Tuning the volume per atom of WMoSe2S2 (P-6m2) by strain along [1-100] under uniaxial stress

At which strain along [1-100] under uniaxial stress does the volume per atom of WMoSe2S2 (P-6m2) reach 18.53 Å³, within 0.01 Å³? This was determined by PBE+D3(BJ) calculations in GPAW 26.7.0. The setting may take the values -1, -0.5, 0, +0.5 and +1 % and no others.

Starting at 0 %, the calculation returns 18.47 Å³. So far the value is too low. It is known that stretching a crystal usually gives it more volume. The search therefore continues with +1 %, and the result is 18.59 Å³. According to a straight line through the last two values, the target should be met at roughly +0.50 %. The run at +0.5 %, the nearest setting available, gives 18.53 Å³. The tolerance is satisfied with this run, which concludes the search after three runs.